### Exercise: screening films that contain tellurium by ionisation energy

Calculations with PBE in CP2K 2026.2, one candidate at a time, are used to find which of 12 films that contain tellurium has an ionisation energy of 6.873 eV, within 0.060 eV.

Before the search, we gather the band gap of each candidate from earlier calculations into a table.

| candidate | crystal structure | film | band gap (eV) |
|---|---|---|---|
| CdHgTeSe(11-20) | – | 9 Å, Te at the surface | 1.2 |
| BaCd2TeC(11-20) | P3m1 | 6.6 Å | 0.8 |
| Pb3TeSeS(11-20) | P3m1 | 6.6 Å | 0.6 |
| ZnCd3Te2Se2(11-20) | P3m1 | 4.4 Å | 2.5 |
| ZnCdHgTe3(010) | Imm2 | 4.6 Å | 1.9 |
| Zn5TeSe2S2(11-20) | R3m | 8.1 Å | 1.8 |
| Sn4PbTe4Se(100) | I4mm | 9.0 Å | 0.6 |
| Zn5Te2SeS2(010) | Imm2 | 4.1 Å | 1.8 |
| Cd2HgTe2Se(100) | I-4m2 | 4.6 Å | 1.6 |
| TeO2(001) | P2_12_12_1 | 17.6 Å | 2.9 |
| YCuTeO(11-20) | P3m1 | 6.0 Å | 1.4 |
| Ge2SnTe2Se(11-20) | P3m1 | 4.2 Å | 0.9 |

We can be guided by a trend seen before in films that contain tellurium: those with a larger band gap mostly have a higher ionisation energy.

1. We start with Zn5TeSe2S2(11-20). The calculation gives 5.482 eV.
2. The result is below the target. The next candidate should have a larger band gap, so we take TeO2(001) (2.9 eV) and obtain 6.852 eV.

This is the crystal we were looking for, so the search ends after two runs.